The goal is a formation energy of −0.6572 eV/atom, within 0.1000 eV/atom, among 11 crystals of four elements. Each candidate is calculated in turn, using r2SCAN in the unnamed plane-wave code. For each candidate, the mean nearest-neighbour distance from earlier calculations is as follows.

\begin{tabular}{lrr}
\hline
candidate & structure & mean nearest-neighbour distance (Å) \\
\hline
KScTi2O6 & Amm2 & 1.959 \\
AlInBP3 & Cm & 2.155 \\
Ti3Al2WC2 & P3m1 & 2.280 \\
HfTi2CN2 & I4/mmm & 2.121 \\
Cs2PbI5Br & I4mm & 3.195 \\
TiTaNb2C2 & P3m1 & 2.175 \\
Zr4Ti4CuAg3 & I4mm & 2.824 \\
BaSrZr2O6 & Fm-3m & 2.262 \\
YAlSi2O7 & C2 & 1.697 \\
GdY3Al4O12 & Pm & 1.974 \\
Sc2TaVO8 & I-4 & 1.868 \\
\hline
\end{tabular}

Earlier results for crystals of four elements show that those with a larger mean nearest-neighbour distance mostly have a higher formation energy. This guides the choice of candidates.

First up is Sc2TaVO8: −3.2705 eV/atom. Below target, so we choose a larger mean nearest-neighbour distance. Zr4Ti4CuAg3 (2.824 Å) gives −0.0462 eV/atom. The value lies above the target. Next is BaSrZr2O6, whose mean nearest-neighbour distance of 2.262 Å is smaller, and it gives −3.5698 eV/atom. With the result too low, we turn to Ti3Al2WC2, which has a larger mean nearest-neighbour distance (2.280 Å). Result: −0.6861 eV/atom. That matches the target of −0.6572 eV/atom, and the search among crystals stops here.